# Locating the pressure at which Sr2Ti3PbO9 (P4/mmm) attains a target volume per atom

The question addressed is which pressure brings the volume per atom of Sr2Ti3PbO9 (P4/mmm) to 11.5 Å³, within 0.1 Å³. Answers are obtained from PET-OMat-S calculations carried out in UPET. Calculations are available only at the following settings: 0, 4, 8 and 16 GPa.

The search begins at 0 GPa, where the result is 12.3 Å³.

So far the value is too high. It is known that pressure lowers the volume per atom. The search therefore moves to 4 GPa, and the result is 12.1 Å³.

A straight line through the last two results reaches the target at about 16.0 GPa. The nearest available setting, 16 GPa, gives 11.4 Å³.

This is within the tolerance around the target, and no further runs are needed. The search required three runs in total.